Task: among 12 crystals that contain antimony, identify one whose Young's modulus is 46.25 GPa to within 3.00 GPa. The Young's modulus is obtained with PET-OMAD-S calculations in UPET, one crystal at a time.

We begin with the volume per atom of each candidate, known from earlier calculations.

| candidate | structure | volume per atom (Å³) |
|---|---|---|
| InSbTe2 | R-3m | 30.543 |
| Ca4Sb2O | I4/mmm | 24.771 |
| AlIn4Sb4As | R3m | 32.165 |
| Nb2BiSbS4 | P-3m1 | 20.765 |
| LuPtSb | half-Heusler | 22.464 |
| K2Ca2SbAs | P4mm | 35.142 |
| Ga4Sb3P | Amm2 | 26.227 |
| Ca3SbN | Pm-3m | 22.145 |
| InB4Sb5 | R3m | 20.555 |
| Al2Ga3Sb4As | R3m | 27.602 |
| ScSb | rock salt | 24.422 |
| GaInSb2 | R3m | 31.582 |

Earlier results suggest that, for crystals that contain antimony, a larger volume per atom usually comes with a lower Young's modulus, so we choose accordingly. First, Ca4Sb2O: 83.28 GPa. Since the value exceeds the target, we choose a larger volume per atom: InSbTe2 (30.543 Å³), which gives 44.88 GPa. The result agrees with the target of 46.25 GPa within the tolerance, so this is the crystal sought.